I am looking for the biaxial strain in the (0001) plane at which the volume per atom of TaNb2N3 (P-6m2) comes to 10.89 Å³ (within 0.02 Å³), using LDA in SIESTA. Runs are possible only at 0, +0.75, +1.5 and +2.25 %, so the answer has to come from these settings.

My first calculation was at 0 %. The result is 10.48 Å³. The value so far was too low. Since stretching a crystal usually gives it more volume, I moved to +1.5 %, on the side this points to, and obtained 10.75 Å³. Fitting a line to the last two runs puts the target at about +2.28 %, so I went to +2.25 % as the nearest setting. It gives 10.88 Å³. Since this is within the tolerance, no further runs were needed.

The runs described in this report are summarised below in the order they were made.

| strain (%) | volume per atom (Å³) |
|---|---|
| 0 | 10.48 |
| 1.5 | 10.75 |
| 2.25 | 10.88 |